This section looks for the biaxial strain in the (0001) plane that brings the mean nearest-neighbour distance of ScAlO3 (R3c) to 1.940 Å within 0.002 Å. Each run is a PBE calculation in VASP. Runs can only be done at the following settings: 0, +1, +2 and +3 %.

The first setting is 0 %, which gives 1.928 Å.

A value that is too low has to be corrected, and because stretching a crystal usually moves its atoms apart, the correction means going to +1 %. That run gives 1.939 Å. This value is close enough to the target, and we stop after two runs.